Screening crystals that contain silicon by effective hole mass

The goal is a crystal with an effective hole mass of 1.277 mₑ, within 0.090 mₑ. The candidates are 12 crystals that contain silicon. We compute them one after another with PBEsol in GPAW 26.7.0.

Known values of the band gap, from earlier calculations, are listed for each candidate in the table.

<table>
<tr><th>candidate</th><th>structure</th><th>band gap (eV)</th></tr>
<tr><td>Y2Si2O7</td><td>C2/m</td><td>4.85</td></tr>
<tr><td>SiGe5</td><td>Imm2</td><td>0.30</td></tr>
<tr><td>Lu2Si2O7</td><td>Fd-3m</td><td>5.06</td></tr>
<tr><td>SiSnPb2O6</td><td>R-3</td><td>1.43</td></tr>
<tr><td>Cd2SiSnP4</td><td>I-4</td><td>1.15</td></tr>
<tr><td>HfSiO4</td><td>P-42_1m</td><td>3.02</td></tr>
<tr><td>Zn3CdSi2Ge2O12</td><td>P1</td><td>2.43</td></tr>
<tr><td>Si7Ge3</td><td>R3m</td><td>0.32</td></tr>
<tr><td>Si7SnC8</td><td>P3m1</td><td>0.72</td></tr>
<tr><td>Zn4SiGeO8</td><td>P3m1</td><td>1.91</td></tr>
<tr><td>Si6Ge7Sn</td><td>R3</td><td>0.52</td></tr>
<tr><td>SiCO4</td><td>P321</td><td>5.74</td></tr>
</table>

Earlier results for crystals that contain silicon show that a larger band gap mostly goes with a larger effective hole mass. This trend guides the choice of candidates.

We start with HfSiO4, which gives 2.182 mₑ. Since the value is above the target, we try Cd2SiSnP4, with a smaller band gap of 1.15 eV. This gives 0.294 mₑ. Fitting a straight line to the last two results gives a band gap of about 2.12 eV. Of the candidates left, Zn4SiGeO8 lies closest with 1.91 eV. The calculation returns 1.311 mₑ. This crystal is therefore the one sought, and the search ends.